This memo tracks a search: for Ta2O5 (Cm), what share of Ta replaced by Nb brings the density to 6.114 g/cm³ within 0.200 g/cm³? Each run uses PBEsol in VASP. The settings available for runs are 0, 33.3, 66.7, 83.3 and 100 %, and only those.

Starting point: 0 %, which gives 8.217 g/cm³.

Too high at the very first setting, which was already at the edge of the range. So the search can only continue on one side, and 66.7 % is the next stop. It returns 6.048 g/cm³.

Good enough: it is inside the tolerance band around 6.114 g/cm³, so no further runs are needed.